Choosing the biaxial strain in the (001) plane that gives EuB6 (Pm-3m) a wanted mean nearest-neighbour distance

Here the task is to find which biaxial strain in the (001) plane gives EuB6 (Pm-3m) a mean nearest-neighbour distance of 1.8615 Å, within 0.0030 Å, and PBEsol calculations in VASP do the work. We're limited here, because the only settings available for a run are 0, +1, +2 and +3 %.

The first run is at 0 %, and it comes out at 1.8525 Å.

The value so far is too low, and since stretching a crystal usually moves its atoms apart, the next setting to try is +1 %, which gives 1.8666 Å. No available setting reaches the target. Between 0 % and +1 %, which are neighbours, the results straddle 1.8615 Å without either landing within the tolerance. The closer result belongs to +1 %, at 1.8666 Å, and if we draw a straight line between the two points, the target falls at about +0.6 %.